Searching crystals that contain germanium for a wanted maximum zone-centre phonon frequency without LO shift

Let's search 12 crystals that contain germanium for one whose maximum zone-centre phonon frequency without LO shift comes to 294.2 cm⁻¹, within 10.0 cm⁻¹, calculating one candidate at a time with PET-OMAD-S in UPET. Earlier calculations have the volume per atom for all the candidates, listed below.

```
candidate,structure,volume per atom (Å³)
TiGe,zinc blende,23.993
TiNbGe2,Cmmm,16.122
WMoSi2Ge2,Amm2,14.088
Si4Ge5Sn,Cm,22.465
InGeSbTe4,I-4m2,29.865
ZnInGe,half-Heusler,22.107
TaVSiGe,Pmmm,14.666
Si4Ge3SnC2,Cm,17.337
LiCd2Ge,F-43m,19.087
LaGe,Pnma,26.069
Ge2Sn,I4_1/amd,26.630
Ta2W2Si5Ge3,Pm,14.430
```

Earlier results for crystals that contain germanium show that those with a larger volume per atom mostly have a lower maximum zone-centre phonon frequency without LO shift, so we use that to choose.

1. We start with Ta2W2Si5Ge3, whose maximum zone-centre phonon frequency without LO shift comes out as 356.3 cm⁻¹.
2. The result exceeds the target, and the search turns to a larger volume per atom. The choice is TiNbGe2, at 16.122 Å³, which yields 295.1 cm⁻¹.

So this is the crystal we were looking for.